## Li6CS (P-6m2): biaxial strain in the (0001) plane needed for a given mean nearest-neighbour distance

Target: mean nearest-neighbour distance of 2.1690 Å for Li6CS (P-6m2), within 0.0020 Å. Setting to vary: biaxial strain in the (0001) plane. Calculations with PET-OMat-S in UPET. The available settings are -1.5, 0, +1.5 and +3 %. Nothing in between can be run.

Run 1, at 0 %, gives 2.1550 Å. Value too low at this point. Stretching a crystal usually moves its atoms apart, so we try +3 % next. The run gives 2.1836 Å.

By a straight line through the last two points, the target lies at about +1.5 %. The run at +1.5 %, the closest setting available, gives 2.1687 Å. This meets the target of 2.1690 Å. Done after three runs.